### A worked search: band gap across crystals that contain magnesium

The task is to find a crystal with a band gap of 8.8 eV among 11 crystals that contain magnesium. A result within 0.2 eV counts. We run r2SCAN0 in VASP, one candidate at a time. All structures had already been relaxed with PBEsol. The calculations here used those structures.

We already know the mean atomic mass for every candidate. Here it is:

| candidate | mean atomic mass (u) |
|---|---|
| RbMg4ScAs4 (P2/m) | 52.7 |
| MgO (zinc blende) | 20.2 |
| Mg4Ta2O9 (P-3c1) | 40.2 |
| Mg3CdO4 (P-43m) | 31.2 |
| MgCdGeSnO6 (R3) | 42.4 |
| Mg5SeS4 (R3m) | 32.9 |
| MgPbS2 (R-3m) | 73.9 |
| MgZnO2 (Cmmm) | 30.4 |
| Na2MgGeO4 (Pmm2) | 25.9 |
| MgSO4 (Cmcm) | 20.1 |
| Mg3Sb2 (P-3m1) | 63.3 |

Among crystals that contain magnesium, a higher mean atomic mass mostly goes with a smaller band gap. This guides our choice. The first candidate is Mg5SeS4. Its band gap comes out at 4.9 eV. With the result below the target, the search moved to MgSO4, whose mean atomic mass is lower at 20.1 u, and obtained 8.9 eV. We have found the crystal we were looking for. The search is over.